### Finding a crystal with a set formation energy among crystals that contain selenium

Candidates: 8 crystals that contain selenium. Target formation energy: -1.020 eV/atom, within 0.030 eV/atom. Method: SevenNet-0 in SevenNet, one candidate at a time.

The mean atomic mass of all candidates is already at hand:

```
candidate	structure	mean atomic mass (u)
NaY3TeSeS3	P-6	66
Ge6TeSe5	Cm	80
LiAlSe2	R3m	48
Zn2BeSe2S	P3m1	55
Pb7Se3S4	R-3m	130
PdPtSe2	P-3m1	115
Cd2SeS	P4/mmm	84
TaNbAl2Se8	C2/m	80
```

Among crystals that contain selenium, a higher mean atomic mass mostly goes with a higher formation energy. Earlier results show this. The choice of candidate follows it.

Candidate one is TaNbAl2Se8. Result: -0.637 eV/atom.

The value lies above the target. A candidate with a lower mean atomic mass is needed. Zn2BeSe2S, at 55 u, gives -0.711 eV/atom.

The result exceeds the target. So the search moves to a lower mean atomic mass, picking LiAlSe2 (48 u). The result is -1.001 eV/atom.

The result matches -1.020 eV/atom. This crystal is the answer.